I wanted the biaxial strain in the (001) plane at which FeOF (Pmn2_1) has a band gap of 0.85 eV, to within 0.01 eV. To find it, I ran LDA in CP2K. Structure relaxation was done earlier with r2SCAN, and I kept those structures here. Runs are possible at -3.6, -2.4, -1.2 and 0 % and at no other settings.

At -3.6 % the result is 0.75 eV. The next run uses -2.4 % and gives 0.80 eV. I chose it because the first run, made at the extreme setting, gave a result that was too low, so only settings on one side were left. Drawing a straight line through the last two results puts the target near -1.2 %. So next is -1.2 %, giving 0.85 eV. This meets the target of 0.85 eV within the tolerance, and I stopped after three runs.